# Finding a crystal with a chosen maximum zone-centre phonon frequency without LO shift among crystals of space group Pn-3m

Using PBE in GPAW, we calculate the maximum zone-centre phonon frequency without LO shift of 8 crystals of space group Pn-3m one after the other until one of them comes within 10 cm⁻¹ of 348 cm⁻¹. The mean atomic mass is known beforehand for all candidates and is given in the following table.

```
candidate  mean atomic mass (u)
In2S                         87
Cu2S                         53
Ag2S                         83
In2O                         82
Ag2O                         77
Au2S                        142
Cu2O                         48
Mg3P2                        27
```

In crystals of space group Pn-3m, as earlier results show, the maximum zone-centre phonon frequency without LO shift mostly decreases as the mean atomic mass becomes higher. This served as our guide in the search.

1. The first candidate is In2S, and its maximum zone-centre phonon frequency without LO shift comes out as 110 cm⁻¹.
2. The result is below the target. We therefore pick Mg3P2, whose mean atomic mass is lower at 27 u, and obtain 377 cm⁻¹.
3. Too high, so we move to a higher mean atomic mass. The candidate Cu2O has 48 u and gives 618 cm⁻¹.
4. With Cu2O the value went the wrong way, contrary to the rule of thumb. This shows that the mean atomic mass alone does not decide the result, and the search goes on. Since the value is too high, the next choice is Ag2S, with a higher mean atomic mass of 83 u. Its result is 351 cm⁻¹.

This is within the tolerance of the target value, so this crystal is the one we wanted and no further candidates need to be checked.